Finding the strain along [010] under uniaxial stress at which GaIn3Te4 (Pmmm) reaches a given volume per atom

This search looked for the strain along [010] under uniaxial stress that brought the volume per atom of GaIn3Te4 (Pmmm) to 27.679 Å³, with a tolerance of 0.010 Å³, using PET-OMAD-S in UPET. Only the settings -2.4, -1.6, -0.8 and 0 % were available for the runs.

At 0 %, the first run gave 27.956 Å³.

At this point the result was too high. It is known that stretching a crystal usually gives it more volume. The search therefore moved to -0.8 %, which gave 27.859 Å³.

A linear estimate from the last two runs put the target at about -2.28 %, so the next run was made at the nearest available setting, -2.4 %. It gave 27.675 Å³.

The result lay close enough to the target of 27.679 Å³, so the search stopped here.

For reference, the runs described above are listed below in the order in which they were made.

```
strain (%)  volume per atom (Å³)
0                         27.956
-0.8                      27.859
-2.4                      27.675
```